Target: an in-plane stress of -7.9 GPa for Nb4AsP3 (Pmm2), within 0.7 GPa. Setting varied: biaxial strain in the (001) plane. Method: r2SCAN in GPAW. Keep in mind that the calculations are available at -2, -1, +1 and +2 % and at no other settings.

A first calculation at +2 % returns 7.0 GPa. At this point the result is too high. It is known that more stretching needs more tensile stress. Following that, the next run uses -1 %, and the value there is -3.8 GPa. Fitting a straight line to the last two runs gives about -2.1 %. The nearest available setting, -2 %, yields -7.7 GPa. That result is close enough to the target, and the search ends.